Finding the right strain along [0001] under uniaxial stress for a chosen transverse strain in BaAgAs (P6_3/mmc)

We look for the strain along [0001] under uniaxial stress that gives BaAgAs (P6_3/mmc) a transverse strain of −0.128 %, within 0.030 %. Each run is a PBE calculation in VASP. Runs were possible at a fixed set of settings only. These were -1.5, -0.75, +0.75 and +1.5 %.

A first calculation at −0.75 % gives 0.132 %.

The search tries +1.5 % next and gets −0.242 %. The reason for this choice is simple. The value was too high, and a crystal that is stretched in one direction usually shrinks across it.

A linear estimate from the last two results points to about +0.81 %. We run the closest setting, +0.75 %, and get −0.123 %.

This is close enough to the target of −0.128 %. The search stops after three runs.